The aim is to find the share of Mg replaced by Zn at which Mg2SnO4 (Pbam) has a formation energy of -2.019 eV/atom, to within 0.040 eV/atom. I use MACE-MPA-0 in MACE. I can run calculations only at the following settings: 0, 25, 50, 75 and 100 %.

I start at 75 % and obtain -1.824 eV/atom. This is too high. A single run does not tell me the direction, so I add a run at 100 % and get -1.642 eV/atom. Drawing a straight line through the last two results puts the target near 48 %. At 50 %, the nearest setting, I obtain -2.011 eV/atom. With -2.011 eV/atom at 50 %, the target of -2.019 eV/atom is met, using three runs in all.